Among 13 films with (110) faces, one with a density of states near the Fermi level of 0.95 states/eV per atom is sought. The tolerance is 0.02 states/eV per atom. Calculations use PBE in CP2K and cover one candidate per run.

The following table gives the mean nearest-neighbour distance of the candidates. These values come from earlier calculations.

\begin{tabular}{lrrr}
\hline
candidate & crystal structure & film & mean nearest-neighbour distance (Å) \\
\hline
TiRu2W(110) & P4/mmm & 6.3 Å & 2.6276 \\
WGe2(110) & I4/mmm & 9.5 Å & 2.5918 \\
Zr4CuAuPt2(110) & – & 9 Å, Au at the surface & 2.8155 \\
CoMo2S4(110) & C2/m & 9.2 Å & 2.3010 \\
LaPtGe(110) & I4\_1md & 6.1 Å & 2.6573 \\
Al2NiCu(110) & P4/mmm & 8.2 Å & 2.4937 \\
TiNbSi4(110) & F222 & 6.2 Å & 2.4559 \\
NbRuO2(110) & – & 8 Å, Ru at the surface & 2.0253 \\
Ti2CN(110) & P4/mmm & 6.4 Å & 2.0933 \\
Mo(110) & – & 9 Å, Mo at the surface & 2.6883 \\
ZrN(110) & rock salt & 8.1 Å & 2.1978 \\
TiN(110) & rock salt & 4.5 Å & 2.0631 \\
Pd(110) & fcc & 12.5 Å & 2.7527 \\
\hline
\end{tabular}

Among films with (110) faces, a larger mean nearest-neighbour distance mostly goes with a higher density of states near the Fermi level. Earlier results show this. The search uses it as a guide. Run 1: NbRuO2(110). Result: 0.70 states/eV per atom. The value lies below the target. So the next candidate should have a larger mean nearest-neighbour distance. ZrN(110) is chosen, at 2.1978 Å. Its result is 0.55 states/eV per atom. The rule of thumb fails for ZrN(110). Its result lies further from the target. Other factors besides the mean nearest-neighbour distance matter. Since the value is too low, TiNbSi4(110) follows. Its mean nearest-neighbour distance of 2.4559 Å is larger. The calculation gives 0.59 states/eV per atom. Since the value is too low, LaPtGe(110) follows. Its mean nearest-neighbour distance of 2.6573 Å is larger. The calculation gives 0.73 states/eV per atom. The last result is too low. A crystal with a larger mean nearest-neighbour distance is next. This is Pd(110), with a mean nearest-neighbour distance of 2.7527 Å. It gives 2.34 states/eV per atom. A straight line through the last two results puts the target at a mean nearest-neighbour distance of about 2.6703 Å. Among those left, Mo(110) comes nearest, at 2.6883 Å. It gives 0.95 states/eV per atom. The tolerance is met. This crystal is the result of the search.